Search over pressure for a target lattice parameter c in TiO2 (I4_1/amd)

The aim here is to find the pressure at which the lattice parameter c of TiO2 (I4_1/amd) reaches 9.337 Å within 0.020 Å, using rigid-ion Morse calculations in LAMMPS 22 Jul 2025. Runs are available at 0, 4, 8 and 12 GPa and at no other settings, which means the setting in question can only be one of these.

The initial run is made at 0 GPa and gives 9.682 Å. It is known that pressure usually shortens the lattice parameters. With the current value too high, this pointed the search toward 8 GPa, and the run there gave 9.448 Å. A straight line through the last two runs reaches the target at about 11.8 GPa, so the nearest available setting, 12 GPa, is taken next and gives 9.344 Å. Since the value is within the tolerance, the search ends at this run, having used three runs in total.